**Step by step: choosing the share of Mo replaced by W for a wanted volume per atom in CrMoN2 (P-3m1)**

The task was to find the share of Mo replaced by W that brought the volume per atom of CrMoN2 (P-3m1) to 9.28 Å³, within 0.01 Å³. Each run was a PET-OMat-S calculation done in UPET 0.3.1. We could only run calculations at 0, 25, 50, 75 and 100 %, so we limited the search to these settings.

We began with a run at 100 %, which gave 9.35 Å³. We had started at one end of the range, and the result there was already too high. Because no setting lay further out on that side, the search could only continue in the other direction. The next run used 75 % and returned 9.33 Å³. We had moved the right way but not far enough. The next run, further on at 50 %, gave 9.30 Å³. We drew a straight line through the last two results. It crossed the target at about 33 %, so we ran the nearest available setting, 25 %, and got 9.28 Å³. That was close enough, and the search ended here.